Using PET-MAD-S 1.6 in UPET, we searched for the shear strain between [110] and [001] at which WSi2 (I4/mmm) has a mean nearest-neighbour distance of 2.5574 Å, within 0.0020 Å. Only 0, +1.5, +3 and +4.5 % are available as settings for the runs.

We started at 0 %. This gives 2.5968 Å.

An extreme setting was tried first. It gave a value that was too high, which left settings on one side only. The second run, with +1.5 %, gave 2.5900 Å.

The step was in the right direction but too short. A run at +4.5 % gives 2.5581 Å.

This is within the tolerance, and the search ends.